### Adjustment of share of Se replaced by Te to set the lattice parameter c of Se (P3_121)

Problem: find the share of Se replaced by Te at which the lattice parameter c of Se (P3_121) reaches 5.3102 Å within 0.0400 Å. The lattice parameter c is calculated with r2SCAN+D3(BJ) in GPAW. Only the settings 0, 33.3, 66.7, 83.3 and 100 % can be computed.

Run 1: at 83.3 %, result 5.7646 Å. The value is above the target. To find which way the setting must move, a second run is made at 33.3 %, which gives 5.3267 Å. The deviation from 5.3102 Å is within the tolerance. The search is complete after two runs.